The target is a lattice parameter a of 2.9208 Å for AlRu (CsCl type), within 0.0030 Å. To find the share of Al replaced by Si that gives it, runs with PBEsol in VASP 6.6.1 were made. For this search, the permitted settings are 0, 33.3, 66.7 and 100 % and no others.

With the first setting, 100 %, the value is 2.9101 Å.

Because the opening run already used the outermost setting and came out too low, the search could move in one direction only. The next run used 66.7 %, with the result 2.9220 Å. Since the result falls within the tolerance of the target, the search ends.